The biaxial strain in the (001) plane at which C (diamond) reaches a given density

This part of the data set asks at which biaxial strain in the (001) plane the density of C (diamond) reaches 3.610 g/cm³, within 0.010 g/cm³. The answer comes from calculations with PET-MAD-S 1.6 in UPET 0.3.1. The settings covered by the runs are -2, -1, 0, +1 and +2 %. No other settings can be checked with this data.

The first run, at 0 %, gives 3.547 g/cm³.

At this point the value is too low. The search continues on the side given by the fact that stretching a crystal usually lowers its density, which leads to -1 % and a result of 3.612 g/cm³.

The result is within the tolerance, so the search stops here.

For exactly 3.610 g/cm³, interpolation between the runs gives a setting of about -0.97 %.